### Crystals that contain oxygen: selection by Young's modulus

The aim is to find, among 11 crystals that contain oxygen, one with a Young's modulus of 61.19 GPa within 5.00 GPa. Candidates are calculated one at a time with SevenNet-0 in SevenNet. The formation energy of every candidate is known from previous calculations and is tabulated as follows.

```
candidate    structure  formation energy (eV/atom)
Si2Sb3AsO14         P3                      -1.533
KAsO2             R-3m                      -1.046
CaMgCdO3          C2/m                      -2.166
CaZn2O3         I4/mmm                      -1.841
RbKSn2O3          R-3m                      -1.472
Sr2TaSnO6       P4/mmm                      -2.571
TaNbIn2O8           P2                      -2.302
MgTiB2O6           R-3                      -2.721
Na5Li3HfO6          R3                      -1.943
ScInO3             R32                      -2.561
MgCuO2              Pm                      -1.491
```

Previous calculations on crystals that contain oxygen show a tendency for the Young's modulus to be lower when the formation energy is higher, and this informs the selection.

1. Starting with TaNbIn2O8, the result is 150.56 GPa.
2. As the value is above the target, RbKSn2O3 is tried next, having a higher formation energy (-1.472 eV/atom). It yields 31.38 GPa.
3. By a linear estimate from the last two results, the target corresponds to a formation energy of about -1.680 eV/atom. The nearest remaining candidate is Si2Sb3AsO14, at -1.533 eV/atom. It gives 59.22 GPa.

This matches the target of 61.19 GPa within the tolerance, so the search is complete.